The pressure required for the lattice parameter c of Si3GeC2 (P3m1) to reach 20.709 Å, within a tolerance of 0.060 Å, is located by a series of rev-vdW-DF2 runs in VASP 6.6.1. Only the settings 0, 2, 4 and 6 GPa were accessible to the calculations.

A value of 20.547 Å results from the initial calculation at 2 GPa.

The value obtained so far was too low. Since pressure usually shortens the lattice parameters, the search was moved to 0 GPa, where 20.848 Å was obtained.

No setting meets the tolerance. The neighbouring settings 0 GPa and 2 GPa give results either side of the target of 20.709 Å, but neither lies close enough. The nearer is 0 GPa, with 20.848 Å, and a straight line between the two results reaches 20.709 Å at about 0.9 GPa.